# Screening of crystals that contain niobium for a prescribed Debye temperature

The search covers 12 crystals that contain niobium, with a target Debye temperature of 373.5 K and a tolerance of 20.0 K. Calculations are made with PET-OMAD-S in UPET, one candidate at a time.

From previous calculations, the volume per atom is available for each candidate. These values are given below.

| candidate | volume per atom (Å³) |
|---|---|
| TiNbMo2 (Heusler) | 15.802 |
| Zr2Nb4C3 (P-3m1) | 14.685 |
| TiNb2B6 (R-3m) | 8.865 |
| TaNb4VN6 (Amm2) | 10.123 |
| Hf3NbN4 (C2/m) | 11.178 |
| NbCoSb (half-Heusler) | 17.140 |
| Nb3Mo (Fm-3m) | 16.871 |
| NbAg3Se4 (Imm2) | 25.610 |
| NbVC2 (Fd-3m) | 9.898 |
| Nb2VC3 (P-3m1) | 10.264 |
| TaNbC2 (Imm2) | 11.319 |
| TaNbBiAs (Imm2) | 19.727 |

In choosing among the candidates, use is made of the observation that, for crystals that contain niobium, a larger volume per atom mostly goes with a lower Debye temperature.

A Debye temperature of 912.8 K is obtained for TiNb2B6, the first candidate. The result is too high. TaNbBiAs, whose volume per atom is larger at 19.727 Å³, follows and gives 286.2 K. From a straight line through the two latest results, a volume per atom of about 18.214 Å³ is expected. Of the remaining crystals, NbCoSb (17.140 Å³) is nearest, giving 300.2 K. Too low. A smaller volume per atom is chosen next, that of Zr2Nb4C3 (14.685 Å³), which yields 377.2 K. This crystal is therefore the one that was sought, and the search ends.